Our target is a defect formation energy of 7.0 eV, with a tolerance of 0.4 eV. The candidates are 11 titanium vacancies. We compute their defect formation energies one by one with PET-OMat-S in UPET 0.3.1.

The table lists the outward shift of the neighbours of each candidate. These values come from earlier calculations.

```
candidate,crystal structure,defect,mean outward shift of neighbours (Å)
ZrTiN2,R-3m,"Ti vacancy, cell of 27 atoms",0.12
TiCrS4,Cmmm,"Ti vacancy, cell of 23 atoms",0.05
Ti3CN2,P-3m1,"Ti vacancy (next to 6 N), cell of 23 atoms",0.07
TiC,P6_3/mmc,"Ti vacancy, cell of 31 atoms",0.10
Ti5Ni4P4,I4/m,"Ti vacancy (11-fold site), cell of 25 atoms",-0.01
TiAl3,Cmmm,"Ti vacancy, cell of 35 atoms",-0.02
TiZn2O4,P4_122,"Ti vacancy, cell of 27 atoms",0.27
TiTaAl6,P4/mmm,"Ti vacancy, cell of 31 atoms",-0.01
TiSe2,–,"Ti vacancy, sheet, cell of 35 atoms",0.04
SrTiO3,I4/mcm,"Ti vacancy, cell of 39 atoms",0.10
TiSi,Pnma,"Ti vacancy, cell of 31 atoms",-0.09
```

We can use a trend found in earlier results for titanium vacancies. In these crystals, the defect formation energy is mostly higher where the outward shift of the neighbours is larger. That guides our choice. A first calculation for the Ti vacancy in TiCrS4 yields a defect formation energy of 6.1 eV. The result falls short of the target. The next candidate should have a larger outward shift of the neighbours. We take the Ti vacancy in Ti3CN2, whose outward shift of the neighbours is 0.07 Å, and obtain 4.0 eV. The result for the Ti vacancy in Ti3CN2 moved away from the target. This goes against the rule of thumb. Clearly the outward shift of the neighbours is not all that counts. We continue the search. We are below the target. We therefore move to a larger outward shift of the neighbours. The candidate the Ti vacancy in TiC has 0.10 Å and gives 7.1 eV. The crystal the Ti vacancy in TiC satisfies the target of 7.0 eV with 7.1 eV. The search used three runs.